Which of 13 point defects in crystals that contain mercury has a change in volume per atom of -0.575 %, within a tolerance of 0.100 %? To answer this, the change in volume per atom is computed for each candidate in turn with r2SCAN in the unnamed plane-wave code. Earlier calculations provide the distance to the site's neighbours of each candidate, as listed in the following table.

| candidate | crystal structure | defect | mean distance to neighbours (Å) |
|---|---|---|---|
| Ag2HgSiS4 | I-42m | Ga-doped, cell of 32 atoms | 2.489 |
| Cd2Hg3Te3Se2 | Cm | Sb-doped, cell of 30 atoms | 2.744 |
| ZnHg3Se2S2 | Pmm2 | P-doped, cell of 32 atoms | 2.443 |
| Zn2CdHgSe2S2 | Pm | Li-doped, cell of 32 atoms | 2.440 |
| In2HgS4 | I4_1/amd | Sn-doped, cell of 28 atoms | 2.649 |
| CdHgTeSe | P3m1 | Al-doped, cell of 36 atoms | 2.588 |
| Hg4TeS3 | P-43m | Bi-doped, cell of 32 atoms | 2.773 |
| Cu2HgSnSe4 | I-42m | In-doped, cell of 40 atoms | 2.606 |
| Cd5HgS6 | P3m1 | Sb-doped, cell of 36 atoms | 2.753 |
| BeCdHgSe3 | P3m1 | Al-doped, cell of 24 atoms | 2.504 |
| CdHg3Te4 | Pmm2 | 16.7% Ga | 2.721 |
| CdHgTeS | P-4m2 | 12.5% Ga | 2.501 |
| HgPt2Se3 | P-3m1 | 12.5% Au | 2.639 |

In point defects in crystals that contain mercury, a larger distance to the site's neighbours has usually been associated with a larger change in volume per atom. This observation, limited to point defects in crystals that contain mercury, guides the order in which candidates are examined. The initial candidate, CdHgTeS with 12.5% Ga, gives a value of -0.333 %. The value lies above the target. The next candidate is therefore Ga-doped Ag2HgSiS4, with a smaller distance to the site's neighbours of 2.489 Å, and its calculation yields -0.628 %. The value lies within the tolerance of the target, and the crystal sought has been identified after two runs.